I look for the strain along [001] under uniaxial stress that gives Zn5Te3Se2 (I-4m2) a transverse strain of 0.58 %, within 0.10 %. Method: PET-OMat-S+D3(BJ), run in UPET. Only -3, -1.5, +1.5 and +3 % can be computed, so I stay with those.

First run, at +3 %: −1.09 %. So far the result is too low. I know that a crystal that is stretched in one direction usually shrinks across it. That points to +1.5 %, and there I got −0.55 %.

A linear estimate gives about −1.6 %. I take −1.5 %, the nearest setting, and get 0.55 %. This result is within the tolerance, so no further runs are needed.